Locating a prescribed band gap within crystals of space group Pna2_1

The task is to find a crystal with a band gap of 5.55 eV, within 0.10 eV, among 9 crystals of space group Pna2_1. Each candidate is calculated separately with PBEsol in VASP. Before these calculations, the structures were relaxed with PBE.

The mean atomic mass of every candidate is already known. The table lists it.

| candidate | mean atomic mass (u) |
|---|---|
| SiO2 | 20.0 |
| SnSO | 55.6 |
| WMoC | 97.3 |
| NaAlO2 | 20.5 |
| MgSiN2 | 20.1 |
| LiP5 | 27.0 |
| TiZnO3 | 32.2 |
| MgGeN2 | 31.2 |
| MgSiP2 | 28.6 |

Among crystals of space group Pna2_1, a higher mean atomic mass has in earlier results mostly gone together with a smaller band gap. The search draws on this tendency.

The search starts with SnSO. The result is 0.51 eV. Too low a result points to a crystal with a lower mean atomic mass. The choice is SiO2, with 20.0 u. It yields 5.59 eV. The tolerance is satisfied. The search ends with this crystal.